Search over biaxial strain in the (100) plane for a target density of SiGeC14 (Imm2)

The aim is a density of 3.86 g/cm³ for SiGeC14 (Imm2), within 0.01 g/cm³, and the biaxial strain in the (100) plane needed for it is determined by calculation (GFN1-xTB, tblite). Runs are possible at -0.75, 0, +0.75 and +1.5 % and at no other settings.

A first run was made at +1.5 %, giving 3.84 g/cm³. It is known that stretching a crystal usually lowers its density. As the current value is too low, 0 % is chosen for the next run, and a value of 3.93 g/cm³ is obtained. The target lies between the results at 0 % and +1.5 %, so +0.75 % was tried next. It gave 3.89 g/cm³. Neither +0.75 % nor +1.5 % gives a result within the tolerance, although the target of 3.86 g/cm³ lies between their results and no setting exists between them. The setting +1.5 % comes closest, with 3.84 g/cm³. A linear estimate puts the target at about +1.20 %.